Which of the crystals of three elements has the target formation energy?

We look for a crystal with a formation energy of -2.2341 eV/atom, give or take 0.0800 eV/atom, among 10 crystals of three elements. The formation energy is computed for one candidate after another, with PBE in VASP 6.6.1.

Below is the mean nearest-neighbour distance of each candidate, as found in earlier calculations.

| candidate | mean nearest-neighbour distance (Å) |
|---|---|
| Si3GeSn2 (Imm2) | 2.5290 |
| Fe3CoB4 (Imm2) | 1.9620 |
| VRuO3 (R3c) | 1.9550 |
| Li2AgF3 (I4/mmm) | 2.0104 |
| MgAuP (P-62m) | 2.5972 |
| LuVO4 (P2_1) | 1.8779 |
| WMoSi4 (P4/mmm) | 2.6069 |
| TiNbGe4 (F222) | 2.6512 |
| V3WO8 (Pmmm) | 1.9452 |
| Zr4Si3Ge (P2/m) | 2.7338 |

Earlier results for crystals of three elements show that those with a larger mean nearest-neighbour distance mostly have a higher formation energy, which helps choose where to look next.

The search begins with Li2AgF3. Its formation energy is -2.1429 eV/atom.

Being too high, this points towards a smaller mean nearest-neighbour distance. The candidate Fe3CoB4, with a mean nearest-neighbour distance of 1.9620 Å, gives -0.3756 eV/atom.

With Fe3CoB4, the result went the wrong way despite the rule of thumb. The mean nearest-neighbour distance is not the whole story, but we continue. Being too high, this points towards a smaller mean nearest-neighbour distance. The candidate LuVO4, with a mean nearest-neighbour distance of 1.8779 Å, gives -2.7633 eV/atom.

The linear estimate from the last two results is a mean nearest-neighbour distance of about 1.8965 Å. We take V3WO8, at 1.9452 Å the nearest one left, and get -2.2551 eV/atom.

With that, the crystal we were after is found, after four runs.